This search looks for the biaxial strain in the (0001) plane at which the Fermi velocity of PtSe2 (CdI2 type) comes to 4.90 ×10⁵ m/s, within 0.01 ×10⁵ m/s. Each run uses LDA in SIESTA. Only the values 0, +0.75, +1.5 and +2.25 % can be sampled in the calculations.

At 0 %, the first run gives 4.73 ×10⁵ m/s. Run one used the outermost setting, and the value came out too low. The remaining settings are all on one side. The search moved to +0.75 %. This run gave 4.83 ×10⁵ m/s.

From a straight line through the last two points, the target lies at about +1.28 %. The run at +1.5 % gives 4.88 ×10⁵ m/s. Not far enough yet. Continuing in the same direction, the run at +2.25 % gives 4.90 ×10⁵ m/s. This meets the target of 4.90 ×10⁵ m/s within the tolerance. The search ends.